The task is to find the share of Ga replaced by Al that brings the formation energy of Ga6PN5 (Cm) to −1.1098 eV/atom, within 0.0400 eV/atom. Each run is a calculation with SevenNet-l3i5 in SevenNet. Only the settings 0, 33.3, 50, 83.3 and 100 % are available for the calculations.

We begin at 0 %. The result is −0.3218 eV/atom. The first setting lies at the end of the range. Its value is too high. So the search continues on the one side that is left, with 33.3 %. This gives −0.5864 eV/atom. From the last two points, a straight line predicts the target at roughly 99 %. We choose 100 %, which is closest. The result is −1.1319 eV/atom. The tolerance is met. The search took three runs.